# A target maximum zone-centre phonon frequency without LO shift among crystals that contain carbon

A maximum zone-centre phonon frequency without LO shift of 595.3 cm⁻¹, within 20.0 cm⁻¹, is the target for a search among 9 crystals that contain carbon. Each candidate is calculated in turn with PET-OMAD-S in UPET.

For every candidate, the mean atomic mass is available in advance, as listed here.

```
candidate,structure,mean atomic mass (u)
NaSeCN,R3m,32
GeSnC4,P3m1,40
Hf3CN2,I4/mmm,96
HfTi5CN5,P3m1,42
WMo2C3,P-6m2,69
Zr6C5,C2/m,55
TiNbC2,P4/mmm,41
NbPbC2,P-3m1,81
AlWAsC,P3m1,74
```

A trend is known from earlier results for crystals that contain carbon: a higher mean atomic mass mostly goes with a lower maximum zone-centre phonon frequency without LO shift. It is applied here to guide the choice. Calculation of the first candidate, NaSeCN, yields 2033.2 cm⁻¹. A higher mean atomic mass is sought because the last value is too high. The candidate Hf3CN2 (96 u) is taken and gives 600.2 cm⁻¹. This is the crystal that was looked for. The search is concluded after two runs.